Of 11 crystals of four elements, I want the one whose effective hole mass is 0.590 mₑ, within 0.060 mₑ. Calculations with LDA in VASP are done for one candidate at a time. The crystal structures had been relaxed with HSE06 before these calculations. Earlier calculations provide the band gap for all candidates, listed here.

```json
[
  {"candidate": "Si3Ge4SnC8", "structure": "Fmm2", "band gap (eV)": 1.554},
  {"candidate": "Zn4BeTe2Se3", "structure": "Imm2", "band gap (eV)": 0.993},
  {"candidate": "Sr2NbAlO6", "structure": "P4/mmm", "band gap (eV)": 0.566},
  {"candidate": "Y3BiSe2O4", "structure": "Amm2", "band gap (eV)": 1.605},
  {"candidate": "Mg2AlAgS4", "structure": "I-42m", "band gap (eV)": 2.188},
  {"candidate": "ScTaPb2O6", "structure": "I4/m", "band gap (eV)": 2.274},
  {"candidate": "SrAlGaSe4", "structure": "P4/nbm", "band gap (eV)": 1.669},
  {"candidate": "LaLuGa2O6", "structure": "R32", "band gap (eV)": 3.715},
  {"candidate": "ZnAl4As4Se", "structure": "R3m", "band gap (eV)": 1.379},
  {"candidate": "YBi3Se2O4", "structure": "Amm2", "band gap (eV)": 1.298},
  {"candidate": "YBiSeO2", "structure": "Cmcm", "band gap (eV)": 1.339}
]
```

For crystals of four elements, earlier results suggest that a larger band gap mostly goes with a larger effective hole mass, and the choice of candidates follows this. The calculation for Si3Ge4SnC8, the first candidate, gives 0.438 mₑ. Below target. The next choice is SrAlGaSe4, with a larger band gap of 1.669 eV, giving 0.698 mₑ. The result is above the target. I turn to a crystal with a smaller band gap, Y3BiSe2O4 (1.605 eV), which gives 0.638 mₑ. That matches the target of 0.590 mₑ, and the search stops after three runs.